At what strain along [0001] under uniaxial stress does Ga3AlN4 (P3m1) reach a mean nearest-neighbour distance of 1.9389 Å, within 0.0004 Å? I worked it out with PBE calculations in VASP. For this I'm restricted to runs at -2.25, -1.5, -0.75 and 0 %.

First I tried -1.5 %. That gives 1.9361 Å. At this point the value is too low. Since stretching a crystal usually moves its atoms apart, I moved to 0 %, which gave 1.9417 Å. A linear estimate from the last two runs gives roughly -0.75 %, so the next run was at -0.75 %, the closest I can do, with 1.9388 Å. That meets the target within the tolerance, after three runs.